Among 11 crystals that contain magnesium, one with a band gap of 2.576 eV, within 0.100 eV, is sought. Candidates are calculated one at a time with HSE06@PBE in GPAW. Geometries come from a prior relaxation with PBEsol.

The mean atomic mass of each candidate is already known:

| candidate | mean atomic mass (u) |
|---|---|
| Mg4ZnCdO6 (P2/m) | 30.9 |
| MgZnO2 (Amm2) | 30.4 |
| MgTe (P6_422) | 76.0 |
| MgCdS2 (R3m) | 50.2 |
| Mg2TeS (P4/mmm) | 52.1 |
| MgSe (wurtzite) | 51.6 |
| Ca2MgAs2H4O10 (P-1) | 22.0 |
| Na2MgCl4 (Pbam) | 30.3 |
| MgZnCd2S4 (Pm) | 55.3 |
| MgZnO2 (P-3m1) | 30.4 |
| Mg2GeO4 (spinel) | 26.5 |

The choice is guided by earlier results for crystals that contain magnesium: where the mean atomic mass is higher, the band gap is mostly smaller.

1. Mg2GeO4 comes first and gives 5.136 eV.
2. The result is too high, so MgZnCd2S4 follows, with a higher mean atomic mass of 55.3 u. It yields 2.755 eV.
3. Too high, hence a higher mean atomic mass. MgTe, at 76.0 u, gives 2.598 eV.

The result is within the tolerance, and this crystal is the one sought.